Objective: a density of states near the Fermi level of 0.322 states/eV per atom ± 0.040 states/eV per atom among 13 films with (010) faces. Method: PBE in VASP 6.6.1, one candidate per run.

The mean nearest-neighbour distance of each candidate is known from earlier calculations and is listed below.

| candidate | crystal structure | film | mean nearest-neighbour distance (Å) |
|---|---|---|---|
| Nb2CS(010) | Imm2 | 4.8 Å | 2.2444 |
| ZrHf2CN2(010) | Imm2 | 4.6 Å | 2.2195 |
| W5Mo(010) | Cmmm | 6.7 Å | 2.6954 |
| CoNiSi2(010) | Pmc2_1 | 11.7 Å | 2.2569 |
| Fe3CoNi2(010) | C2/m | 7.2 Å | 2.4482 |
| LiBC5(010) | Amm2 | 3.8 Å | 1.4566 |
| Cs2ZrAsP(010) | Immm | 10.7 Å | 2.9459 |
| Ti5C2N3(010) | Immm | 6.4 Å | 2.0808 |
| NiCu2Pt(010) | C2/m | 4.0 Å | 2.5001 |
| Ti3Al2Mo5(010) | – | 12 Å, Al at the surface | 2.6551 |
| NbMoAs2(010) | P2_1/m | 3.5 Å | 2.5419 |
| ZrNbZn2(010) | Amm2 | 7.9 Å | 2.6407 |
| Nb2WMo2(010) | Fmm2 | 4.6 Å | 2.6099 |

The choice of candidates follows a trend seen earlier for films with (010) faces. Where the mean nearest-neighbour distance is larger, the density of states near the Fermi level is mostly higher as well. Starting with W5Mo(010), the calculated density of states near the Fermi level is 0.882 states/eV per atom. The result is too high. Nb2CS(010), with a smaller mean nearest-neighbour distance (2.2444 Å), follows and gives 0.692 states/eV per atom. This is too high, so a crystal with a smaller mean nearest-neighbour distance is next: Ti5C2N3(010), with 2.0808 Å. It gives 0.340 states/eV per atom. That matches the target of 0.322 states/eV per atom, so this crystal is the one sought. The search is complete after three runs.